Finding the biaxial strain in the (001) plane at which WMo4C5 (Amm2) reaches a target in-plane stress

The task is to find the biaxial strain in the (001) plane at which WMo4C5 (Amm2) has an in-plane stress of 5.4 GPa, to within 1.0 GPa. Calculations with MACE-MPA-0, performed in MACE 0.3.16, provide the answer. The setup permits calculations at -1.6, -0.8, +0.8 and +1.6 %, and no other values can be chosen.

The first run, at -0.8 %, gives -6.1 GPa.

The value obtained so far is too low. Since more stretching needs more tensile stress, the next run uses +1.6 %, which gives 11.6 GPa.

The last two runs suggest, by a linear estimate, a setting of about +0.76 %. The closest one available is +0.8 %, and it yields 5.9 GPa.

With this value the target of 5.4 GPa is met within the tolerance, and the search is finished.